The task is to find the share of P replaced by As at which the lattice parameter a of AlP (zinc blende) reaches 5.51 Å, within 0.01 Å. Each run is a PBE calculation in VASP. Only the settings 0, 25, 50, 75 and 100 % are supported for runs.

At 75 %, the first run yields 5.67 Å. The result lies above the target. To find the direction, a second run at 25 % is needed, and it gives 5.56 Å. The linear estimate from the last two runs is about 2 %. The run at 0 %, the closest available setting, gives 5.51 Å. The target of 5.51 Å is met within the tolerance after three runs.